Goal: an electron affinity of 3.379 eV, within 0.100 eV, among 14 sheets that contain magnesium. One candidate per run, calculated with PBE in GPAW 26.7.0.

From earlier calculations, the candidates have the following values of mean nearest-neighbour distance:

| candidate | mean nearest-neighbour distance (Å) |
|---|---|
| MgSnI6 | 2.92 |
| Mg2ZnCl6 | 2.50 |
| MgHgBr4 | 2.74 |
| MgO | 2.00 |
| CaMgCl4 | 2.58 |
| MgCdBr4 | 2.73 |
| MgCdHg2Br8 | 2.77 |
| MgBeCl4 | 2.34 |
| MgSnO2 | 2.06 |
| Mg3CdI8 | 2.96 |
| MgCd3I8 | 2.99 |
| MgI2 | 2.95 |
| MgSnI4Br2 | 2.79 |
| MgZnCd2Cl8 | 2.54 |

For sheets that contain magnesium, the electron affinity is mostly larger where the mean nearest-neighbour distance is larger, according to earlier results. The next candidate is chosen on this basis. The search starts with CaMgCl4, whose electron affinity comes out as 2.705 eV. The result lies below the target, so the search moves to a larger mean nearest-neighbour distance. MgCdHg2Br8, at 2.77 Å, gives 4.836 eV. Linear estimate: mean nearest-neighbour distance of about 2.64 Å. Nearest remaining candidate: MgCdBr4 (2.73 Å), giving 3.847 eV. After three runs, the search stops with no crystal found. The results and the guiding rule place the required mean nearest-neighbour distance between 2.58 Å and 2.73 Å. None of the remaining candidates lies there, and the nearest value obtained is 3.847 eV, for MgCdBr4.